# Which of the crystals that contain aluminium has the wanted formation energy

We are looking for a formation energy of -2.83 eV/atom, within 0.10 eV/atom, among 12 crystals that contain aluminium. The formation energy is calculated for one crystal at a time, with PBEsol in Quantum ESPRESSO. Each candidate's mean atomic mass is known in advance and listed here.

```
candidate      structure  mean atomic mass (u)
Al3In2As4N           R3m                 62.43
TaAlO4              C2/m                 45.32
NaLiAl2Si4O12         C2                 19.41
LaYScAlO6            I-4                 39.57
Al5CoNi4          P4/mmm                 42.86
Al2Ga2Sb3N         P-4m2                 71.59
AlGa2In3N6          P3m1                 49.58
AlGa3P2N2           Cmm2                 40.76
Al3SbAsP          C222_1                 51.43
Ti4AlGa3            Pmmm                 53.45
Al4Rh               I4/m                 42.17
AlCo2W           Heusler                 82.17
```

To choose the next candidate, we use a trend from earlier results for crystals that contain aluminium: where the mean atomic mass is higher, the formation energy is mostly higher too.

We start with Al3In2As4N, which gives -0.22 eV/atom.

Too high a result points to a lower mean atomic mass, and NaLiAl2Si4O12, at 19.41 u, is calculated next, yielding -2.85 eV/atom.

That matches the target of -2.83 eV/atom, so the search ends with this crystal.